Among 12 crystals of four elements, the search is for a crystal with an effective hole mass of 0.84 mₑ, allowing 0.06 mₑ. Each candidate's effective hole mass is computed in turn with r2SCAN in GPAW. Previous calculations have established the band gap of all the candidates, which are summarised in the table below.

| candidate | structure | band gap (eV) |
|---|---|---|
| La3Y3Ta2O14 | C2 | 4.12 |
| ZnCd9Hg2S12 | Cm | 1.29 |
| LaScAl2O6 | P4/mmm | 2.37 |
| Ti2SnPb3O9 | Cm | 2.68 |
| Sc2AlIn2N5 | C2/m | 1.96 |
| AlInAsP | Pm | 1.48 |
| CuSiAsS | R3m | 0.38 |
| CsYHgSe3 | Cmcm | 1.91 |
| HfTi2SnO8 | Imm2 | 2.36 |
| MgZn3Se3S | Pm | 2.18 |
| BaSr2Hf3O9 | P4/mmm | 4.23 |
| Y2Sc3AlN6 | Cm | 0.73 |

The choice of candidates is guided by a trend seen in earlier results for crystals of four elements, in which a larger band gap is mostly accompanied by a larger effective hole mass.

For CsYHgSe3, the first crystal examined, the result is 0.50 mₑ. Since the value is too low, the next candidate should have a larger band gap. LaScAl2O6, with 2.37 eV, gives 0.86 mₑ. With this value close to 0.84 mₑ, the search has found its crystal after two runs.